What strain along [11-20] under uniaxial stress puts the volume per atom of Nb2C (CdI2 type) at 14.06 Å³? Within 0.01 Å³ is good enough. We try settings one by one with PBE in GPAW. The choices are -1.5, -0.75, 0, +0.75 and +1.5 %. Those are the only settings we can run.

Let's begin at 0 %. We get 14.10 Å³. So far the value is too high. We know that stretching a crystal usually gives it more volume. So the next setting is -1.5 %. It gives 14.01 Å³. A linear estimate from the last two runs says about -0.67 %. Closest available is -0.75 %. It gives 14.06 Å³. This one is within the tolerance. So we are finished. It took three runs.